**Matching a required elastic constant C12 within a set of crystals of three elements**

Among 13 crystals of three elements, one is sought whose elastic constant C12 equals 125 GPa within 5 GPa. The candidates are calculated one after the other with MACE-MPA-0+D3(BJ) in MACE 0.3.16.

For each candidate, the volume per atom has already been calculated. The values are as follows.

```
candidate	volume per atom (Å³)
TiSiO4 (I4_1md)	9.150
Sc2CdO4 (spinel)	13.016
CeSO (P3m1)	19.603
LiTaO3 (R3c)	10.573
LiBrO3 (R3m)	16.577
MoSeS (P-3m1)	19.021
SnPbI6 (R3)	41.543
SiSeS (P3m1)	19.495
MgSiO3 (R32)	8.737
MgZnSe2 (R3m)	24.435
In4Se3S (R3m)	29.450
Mg3Zn2O5 (R-3m)	9.599
LiYO2 (I4_1/amd)	12.369
```

The choice is guided by earlier results for crystals of three elements: where the volume per atom is larger, the elastic constant C12 mostly takes a smaller value.

The first crystal calculated is MgSiO3, with a result of 156 GPa. To lower the result, the search moves to a larger volume per atom: LiYO2, with 12.369 Å³, gives 340 GPa. The value for LiYO2 departs from the target, contrary to expectation from the volume per atom. Other factors evidently play a part. The search proceeds. As the value exceeds the target, the next candidate should have a larger volume per atom. This is SnPbI6, at 41.543 Å³, which gives 8 GPa. The last two results, joined by a straight line, point to a volume per atom of about 31.262 Å³. The nearest candidate left is In4Se3S (29.450 Å³), which gives 26 GPa. Since the value is too low, a candidate with a smaller volume per atom is chosen, namely MoSeS (19.021 Å³). The calculation gives 52 GPa. To raise the result, the search moves to a smaller volume per atom: Sc2CdO4, with 13.016 Å³, gives 125 GPa. As this agrees with the target value of 125 GPa within the tolerance, this crystal is the one sought.